The search covers 12 sheets that contain germanium, looking for an electron affinity of 3.3 eV give or take 0.1 eV. Each candidate is calculated in turn, with PBE in GPAW. Geometries come from an earlier relaxation with PBEsol. The table lists the band gap for each candidate, taken from earlier calculations.

| candidate | band gap (eV) |
|---|---|
| SiGe10P12C | 1.336 |
| GeBr2 | 2.337 |
| Ge5P6C | 0.766 |
| Ge2IBr3 | 2.129 |
| SiGe5P6 | 1.916 |
| GeIBr | 2.013 |
| CrGeTe3 | 0.233 |
| GeSn3O4 | 2.444 |
| GeSnSe2S2 | 0.462 |
| GeO | 2.114 |
| GeSiO3 | 4.341 |
| GeI2 | 2.165 |

Earlier results suggest a rule for sheets that contain germanium. Those with a larger band gap mostly show a smaller electron affinity, and the next candidate is picked accordingly.

GeSn3O4 is calculated first and gives 2.8 eV. Since the value is too low, GeIBr is chosen for its smaller band gap of 2.013 eV. Its result is 3.6 eV. Linear estimate from the last two results: a band gap of about 2.175 eV. The closest remaining candidate is GeI2, at 2.165 eV. It gives 3.3 eV. The crystal matches the target of 3.3 eV, so no further crystals need checking.